Among 15 single layers, we look for an ionisation energy of 5.90 eV. A deviation of up to 0.09 eV is accepted. Candidates are calculated one by one with HSEsol, using VASP 6.6.1. The structures used here come from an earlier relaxation with PBE.

Each candidate's band gap has been calculated before. The values are listed below.

| candidate | band gap (eV) |
|---|---|
| Bi2Sb2Te3SeS2 | 0.943 |
| WMoTe2S2 | 1.738 |
| CuF2 | 4.550 |
| Sc2GeTe4 | 1.510 |
| CrBr3 | 3.079 |
| WMo2S6 | 2.081 |
| SiSe2 | 1.103 |
| ZrHfSe2S2 | 1.223 |
| Bi2Se3 | 1.373 |
| Ge2Sb2S5 | 0.969 |
| PtS2 | 2.557 |
| Hf3TeS5 | 0.696 |
| FePTe3 | 1.126 |
| La2Se2S | 3.023 |
| Pb2SO | 2.079 |

Earlier results for single layers show that a larger band gap mostly goes with a higher ionisation energy. This guides the choice. We start with Hf3TeS5. The result is 5.52 eV. This is too low. So the next crystal should have a larger band gap. We take Ge2Sb2S5, with band gap 0.969 eV. It gives 5.89 eV. This crystal meets the target of 5.90 eV. The search ends after two runs.